Controlling the mean nearest-neighbour distance of TiZnO3 (R-3) with the thickness of a film with (0001) faces: a worked exercise

The mean nearest-neighbour distance of TiZnO3 (R-3) depends on the thickness of a film with (0001) faces. We look for the thickness of a film with (0001) faces at which it equals 1.9092 Å, within 0.0004 Å. All runs use PBE in VASP. The allowed settings are 4.7, 9.4, 14.1 and 18.8 Å, and no others.

A first calculation at 9.4 Å yields 1.9015 Å. We are below the target. To find the direction, we make a second run at 14.1 Å. It yields 1.9066 Å. That step was in the right direction, but too short. The next run is at 18.8 Å. It yields 1.9091 Å. The result agrees with the target 1.9092 Å within the tolerance. We stop after three runs.